We have 14 crystals that contain tantalum and want the one with a formation energy of −2.344 eV/atom, allowing 0.100 eV/atom. The formation energy is calculated with PBEsol in SIESTA 5.4.2 for one candidate at a time. We start from the mean nearest-neighbour distance of each candidate, which earlier calculations provide. The values are collected below.

```
candidate         structure  mean nearest-neighbour distance (Å)
TaAgO3     cubic perovskite                               2.1350
TiTaNbN3               Imm2                               2.1358
TaNbSi2                Pmm2                               2.6424
TaAlNiRu               P4mm                               2.5871
TaAl3                I4/mmm                               2.7085
TaClO2               P4/mmm                               2.0588
K2TaNbO6             P4/mmm                               2.1576
TiTaSi2                R-3m                               2.5264
TaSiC                P3_212                               2.3322
Ta2O5                  Pmmn                               1.9264
TiTaAl2              I4/mmm                               2.8021
TaNbP2                 Pmm2                               2.5206
Hf3TaC4               Pm-3m                               2.2798
HfTa2C3              I4/mmm                               2.2247
```

For crystals that contain tantalum, a larger mean nearest-neighbour distance mostly goes with a higher formation energy, according to earlier results. This helps us decide which candidate to try.

1. We start with HfTa2C3. Its formation energy is −0.846 eV/atom.
2. The result is above the target. We therefore pick a crystal with a smaller mean nearest-neighbour distance, Ta2O5 (1.9264 Å), and get −2.969 eV/atom.
3. A linear estimate gives a mean nearest-neighbour distance of about 2.0142 Å for the target. The nearest remaining candidate is TaClO2 (2.0588 Å), which gives −2.330 eV/atom.

The result is within the tolerance, and this crystal is the one the search was after.